For VSiGe (F222), the aim is a density of 5.87 g/cm³ within 0.01 g/cm³, reached by varying the biaxial strain in the (010) plane. The runs use PET-OMat-S in UPET. Calculations are available only at the settings 0, +0.8, +1.6 and +2.4 %.

The first run, at 0 %, gives 6.08 g/cm³. Physical reasoning fixes the next step. The present value is too high, and stretching a crystal usually lowers its density, so the search continues with +1.6 %, giving 5.94 g/cm³. A straight line through the last two runs reaches the target at about +2.40 %. The nearest available setting is +2.4 %, which gives 5.87 g/cm³. This value lies within the tolerance of the target, so the search stops here.